**A search of films that contain tin for a target surface energy**

We wish to identify which of 9 films that contain tin comes within 0.1 J/m² of a surface energy of 1.7 J/m². Each candidate is calculated separately in the unnamed plane-wave code with r2SCAN+D3(BJ). Earlier calculations have already given the mean nearest-neighbour distance of every candidate. These values are collected in the following table.

| candidate | crystal structure | film | mean nearest-neighbour distance (Å) |
|---|---|---|---|
| Ag2SnSeS2(100) | Cmc2_1 | 12.2 Å | 2.433 |
| Mg2SnS3(10-10) | P-3m1 | 13.1 Å | 2.490 |
| Li2SnF6(10-10) | P-31m | 17.5 Å | 1.957 |
| Sr2HfSnO6(100) | I4/m | 8.5 Å | 2.103 |
| BeSnP2(110) | I-42d | 3.8 Å | 2.191 |
| Sr2SnO4(110) | Cmce | 10.4 Å | 2.136 |
| Zn2GeSnAs4(100) | I-4 | 5.7 Å | 2.430 |
| SnO2(101) | rutile | 10.8 Å | 2.022 |
| SiGeSnN4(100) | P2_1/m | 14.2 Å | 1.795 |

Earlier results for films that contain tin show that those with a larger mean nearest-neighbour distance mostly have a lower surface energy. We use this trend to guide our choice.

1. To begin with, we calculate Sr2SnO4(110) and find a surface energy of 1.5 J/m².
2. This is too low, so we next choose a crystal with a smaller mean nearest-neighbour distance: Sr2HfSnO6(100), whose mean nearest-neighbour distance is 2.103 Å. It gives 1.6 J/m².

With this result we have found the crystal we were looking for, and no further candidates need to be examined.